We searched 11 crystals that contain yttrium for one with an elastic constant C33 of 108.56 GPa, to within 10.00 GPa. Candidates were calculated one after the other with PBEsol in VASP.

For each candidate, the mean nearest-neighbour distance is already known from earlier calculations, as listed below.

| candidate | structure | mean nearest-neighbour distance (Å) |
|---|---|---|
| Y3Mg2Zn | P-3m1 | 3.150 |
| Y3ScB8 | P6/mmm | 2.113 |
| YAlO3 | R-3 | 1.967 |
| YScIn2N4 | R3m | 2.310 |
| Y2ScAlO6 | P4/mmm | 2.028 |
| Y2AlInN4 | R3m | 2.282 |
| YAg2B2C | I4/mmm | 1.946 |
| Y4AsPSe3 | P-6m2 | 2.788 |
| YInO3 | R3c | 2.154 |
| YGaN2 | P-4m2 | 2.064 |
| YAlAs2 | P4/mmm | 2.772 |

Among crystals that contain yttrium, a larger mean nearest-neighbour distance mostly goes with a lower elastic constant C33, according to earlier results. This guides which candidate to try next.

Starting with YGaN2, we obtain an elastic constant C33 of 171.31 GPa.

Too high a value calls for a larger mean nearest-neighbour distance. The next candidate is YScIn2N4, at 2.310 Å, and it gives 343.28 GPa.

The result for YScIn2N4 moved away from the target, against the rule of thumb, so the mean nearest-neighbour distance is not all that matters here. The search continues nonetheless. Since the result is too high, we moved to a larger mean nearest-neighbour distance and calculated Y3Mg2Zn (3.150 Å), obtaining 104.54 GPa.

The calculation for Y3Mg2Zn gives 104.54 GPa, which is close enough to 108.56 GPa. This took three runs in all.